**Protocol: the strain along [001] under uniaxial stress needed for a target transverse strain of Mg2SeS (P-4m2)**

I want to find the strain along [001] under uniaxial stress at which Mg2SeS (P-4m2) has a transverse strain of 0.3 %, within 0.1 %. For this, I run PBE+D3(BJ) calculations in Quantum ESPRESSO. My calculations are restricted to the settings -1.6, -0.8, +0.8 and +1.6 %, so I cannot evaluate any value in between.

I begin with a run at +0.8 % and obtain -0.3 %. The last run left the value too low. Given that a crystal that is stretched in one direction usually shrinks across it, the next setting should be -0.8 %. With it I get 0.3 %. The result lies within the tolerance. I end the search after two runs.